Density of VW3S8 (P-6m2) and the biaxial strain in the (0001) plane required for a given value

At what biaxial strain in the (0001) plane does the density of VW3S8 (P-6m2) reach 7.051 g/cm³, within 0.020 g/cm³? Calculations with PBE+D3(BJ) in VASP are used to answer this. Only the settings -2.25, -1.5, -0.75 and 0 % may be used for the runs.

At -2.25 %, the starting point, the result is 7.191 g/cm³. The value so far is too high. Since stretching a crystal usually lowers its density, the next setting is -0.75 %, which gives 7.012 g/cm³. Since the results at -2.25 % and -0.75 % bracket the target, -1.5 %, which lies between the two, is tried next and gives 7.101 g/cm³. The search ends without a setting within the tolerance. Neighbouring settings -1.5 % and -0.75 % give results on either side of 7.051 g/cm³. Of these, -0.75 % is closer, with 7.012 g/cm³. Interpolating linearly places the target at about -1.08 %.

The complete sequence of runs is tabulated below.

| strain (%) | density (g/cm³) |
|---|---|
| -2.25 | 7.191 |
| -0.75 | 7.012 |
| -1.5 | 7.101 |